## Matching a desired mean nearest-neighbour distance within a set of crystals of space group Fmm2

The question here is which of 9 crystals of space group Fmm2 has a mean nearest-neighbour distance of 2.6308 Å, within 0.0100 Å. The mean nearest-neighbour distance is calculated with PBEsol in GPAW, one candidate at a time.

For each candidate, the mean atomic mass is known in advance, as listed here.

| candidate | mean atomic mass (u) |
|---|---|
| NbWMoSi6 | 60.1 |
| VWMoSi6 | 55.5 |
| Ta3Si4Ge2 | 88.9 |
| Al2In2AsP3 | 56.4 |
| Ga4GeSb2Te | 90.3 |
| TaWMoSi6 | 69.9 |
| In4Te2SeS | 103.2 |
| AlGa3As2P2 | 56.0 |
| CoCu2SnS4 | 54.1 |

For crystals of space group Fmm2, a higher mean atomic mass mostly goes with a larger mean nearest-neighbour distance, as earlier results show. We use this to choose among the candidates.

A first calculation for AlGa3As2P2 yields a mean nearest-neighbour distance of 2.4014 Å.

This is too low, so we turn to a crystal with a higher mean atomic mass: Ga4GeSb2Te, with 90.3 u. It gives 2.5356 Å.

That falls short, so a crystal with a higher mean atomic mass is next. For In4Te2SeS, with a mean atomic mass of 103.2 u, we find 2.8220 Å.

Here the search comes to an end without success. According to the guiding rule and the values computed so far, the wanted crystal should have a mean atomic mass from 90.3 u to 103.2 u, but no untried candidate lies in that range. The nearest result was that of Ga4GeSb2Te, 2.5356 Å.